Our task is to find the thickness of a film with (010) faces for which the mean nearest-neighbour distance of HgP4 (P2_1/c) comes to 2.2652 Å, allowing a deviation of 0.0005 Å. The calculations are done with r2SCAN+rVV10 in the unnamed code. The calculations can only be run at the following settings: 7.8, 10.4, 13 and 15.6 Å.

To start, we try 10.4 Å, which gives 2.2585 Å.

The result lies below the target, but from a single run the right direction is unknown. A run at 7.8 Å gives 2.2649 Å.

This meets the target within the tolerance, and the search stops here. All together, two runs were made.